The biaxial strain in the (0001) plane that gives Nb2W3C2N3 (P-6m2) a chosen mean nearest-neighbour distance

The question here is at which biaxial strain in the (0001) plane the mean nearest-neighbour distance of Nb2W3C2N3 (P-6m2) reaches 2.210 Å, within 0.002 Å. It is answered with PBE calculations in Quantum ESPRESSO 7.5. Calculations for this entry are available only at -2, -1, 0, +1 and +2 %.

The search begins at 0 %, where the result is 2.190 Å. So far the result is too low. It is known that stretching a crystal usually moves its atoms apart, so +2 % is the natural next step, and it gives 2.209 Å. This result lies within the tolerance, and the search ends.